We wish to know the biaxial strain in its plane at which the electron affinity of GeBi2Te4 (single layer) comes to 4.378 eV, give or take 0.020 eV. Calculations with PBEsol, carried out in the unnamed code, will settle the question. It should be borne in mind that the computations are limited to 0, +1, +2 and +3 %.

We begin at +2 % and obtain 4.522 eV.

We are above the target, but with only one point we cannot say which way to move. A run at +1 % gives 4.380 eV.

This lies within the tolerance, so we are finished after two runs.